Here 13 crystals of space group P4/mmm that contain oxygen are searched for a density of 3.7 g/cm³, within 0.1 g/cm³. PBEsol runs in Quantum ESPRESSO 7.5 take them one after another.

Candidates with their known mean atomic mass:

```
candidate  mean atomic mass (u)
Ba2YBiO6                   66.9
SrZrAl2O6                  32.9
La2GePbO6                  65.4
LiAlO2                     16.5
SrCaNb2O6                  41.0
BaZrAl2O6                  37.9
TaO2F                      58.0
BaCaRu2O6                  47.6
CaZrAl2O6                  28.1
ZrHgSeO2                   80.6
BaNb2PbO6                  62.6
ReW3O12                    58.1
Ba2NbSnO6                  58.2
```

In earlier results on crystals of space group P4/mmm that contain oxygen, mean atomic masses and densities mostly rise together: a higher mean atomic mass, a higher density. That guides the choice. Starting with BaCaRu2O6 gives 6.5 g/cm³. Above target, so LiAlO2 is chosen for its lower mean atomic mass of 16.5 u. It yields 3.7 g/cm³. With this result, the crystal sought is identified.